The question addressed here is at which shear strain between [100] and [010] the band gap of Si11Ge (C2) reaches 1.127 eV, within 0.007 eV, and it is answered by HSE06@PBE calculations in GPAW. The crystal structures used in these calculations had previously been relaxed with r2SCAN. Calculations are available only at 0, +0.75, +1.5 and +2.25 %, so the answer can be given only in terms of these settings.

The first setting tried is +2.25 %, which gives 0.990 eV. The opening run used a setting at the limit of the range, and its value turned out to be too low. This left only one side of the range open, so the search moved on to +1.5 %, where the value was 1.059 eV. Drawing a straight line through the two most recent runs places the target at roughly +0.76 %, so the next run is made at the nearest available setting, +0.75 %, and gives 1.097 eV. From a straight line through the last two results, the target should be reached at about +0.16 %, and the run at the nearest available setting, 0 %, yields 1.129 eV. This falls within the tolerance around the target of 1.127 eV, so the search closes after four runs.